Which of 13 crystals of space group C2/m has a formation energy of -0.4437 eV/atom, within 0.0500 eV/atom? To find out, the formation energy is calculated with PBE+D3(BJ) in GPAW, one candidate at a time. The following table lists the known mean atomic mass of each candidate.

```
candidate   mean atomic mass (u)
TaPtSe4                      115
HfSnS4                        71
Mo2SeS3                       61
ZrSn3Se2S6                    66
Bi4Se3S3                     117
MoSeS                         69
Bi2Sb2Te5S                   133
In4Se3S                       91
ZrSeS                         67
ZrSn3S8                       59
HfTaSe4                      113
Pt3Te2Se4                    128
Hf4TiS10                      72
```

Earlier results for crystals of space group C2/m show that those with a higher mean atomic mass mostly have a higher formation energy. This guides the choice of the next candidate.

We begin with Bi2Sb2Te5S. Its formation energy comes out as -0.1988 eV/atom. Since the result is too high, the search turns to Bi4Se3S3, whose mean atomic mass is lower at 117 u. Its result is -0.4339 eV/atom. This crystal meets the target, and the search stops here.